Searching crystals that contain zinc for a chosen volume per atom

Which of 8 crystals that contain zinc has a volume per atom of 8.454 Å³, within 0.600 Å³? We calculate the volume per atom with PBE in CP2K, one candidate at a time.

The mean atomic mass is known for all candidates. The table collects it.

| candidate | structure | mean atomic mass (u) |
|---|---|---|
| CaZn2Si2 | P4/nmm | 45.4 |
| MgZnCd2S4 | P3m1 | 55.3 |
| ZnPbTe2 | R3m | 131.9 |
| ZnAl | WC type | 46.2 |
| ZnHgSb | P4/nmm | 129.2 |
| Zn4Si3GeN8 | P-4 | 33.2 |
| ZnSiO3 | R3c | 28.3 |
| Zn2Ge2C3 | R3m | 44.6 |

Earlier results on crystals that contain zinc point to a trend: where the mean atomic mass is higher, the volume per atom is mostly larger. This trend guides the choice. For Zn4Si3GeN8, our first candidate, the volume per atom is 10.864 Å³. We need a lower value, so we choose ZnSiO3, with a lower mean atomic mass of 28.3 u. Its result is 8.714 Å³. So this is the crystal we want. The search takes two runs in total.